To establish the uniaxial strain along z that gives HfO2 (fluorite) a volume per atom of 10.38 Å³ (tolerance 0.02 Å³), a series of PBEsol calculations was performed with the unnamed code. Runs are available at -3, -2.5, -2, -1.5, -1, -0.5, 0, +0.5, +1, +1.5, +2, +2.5 and +3 % and at no other settings.

The search started at -0.5 %, where the value obtained was 10.64 Å³. The value obtained so far was too high. Since stretching a crystal usually gives it more volume, the next run used -1.5 %, which gave 10.53 Å³. A straight line through the last two points reaches the target at about -2.86 %. The nearest available setting is -3 %, which gave 10.37 Å³. The result is within the tolerance, and no further runs were needed. In total the search took three runs.